At what thickness of a hydrogen-capped film with (11-20) faces does Si2GeSn (R3m) get an ionisation energy of 4.468 eV, within 0.030 eV? Calculations with PBE in VASP answer that. Before these runs, all structures were relaxed with PBEsol. Keep in mind that calculations could only be done for 4.1, 6.1, 8.1 and 10.2 Å.

Starting at 8.1 Å, the result is 4.572 eV. To see which way to go from a value that is too high, a second run at 4.1 Å is needed. It gives 4.991 eV. On the other side, at 10.2 Å, the result is 4.478 eV. Close enough: the result is within tolerance, and three runs were needed in total.